### Determination of the biaxial strain in the (111) plane yielding a specified band gap for ZnSe (zinc blende)

The question is at which biaxial strain in the (111) plane the band gap of ZnSe (zinc blende) comes to 1.024 eV, within 0.010 eV. It was answered by calculations with PBEsol using GPAW. The settings available for the runs are limited to -1, 0, +1 and +2 %.

The first run, at −1 %, gave 1.269 eV. With the first run placed at the end of the range and its value found to be too high, the settings on one side were excluded. The calculation at 0 % followed and gave 1.255 eV. The change was in the correct direction but insufficient. A run at +1 %, further along, gave 1.137 eV. By a linear estimate, the target is reached at about +2.0 %. The run at the nearest setting, +2 %, yielded 1.027 eV. The value agrees with the target of 1.024 eV within the tolerance, and the search was therefore stopped after four runs.